Search over biaxial strain in the (0001) plane for a chosen in-plane stress of MoTeSe (P-6m2)

This search looks for the biaxial strain in the (0001) plane at which the in-plane stress of MoTeSe (P-6m2) equals -4.174 GPa within 0.400 GPa. Each run is an LDA calculation in SIESTA. Only the following settings can be used for a run: -2, -1, +1 and +2 %.

The run at +1 % comes first and gives 1.927 GPa. So far the result has been too high. More stretching needs more tensile stress, which is why I chose -2 % for the next run. The result was -4.310 GPa. The value is within the tolerance, which completes the search in two runs.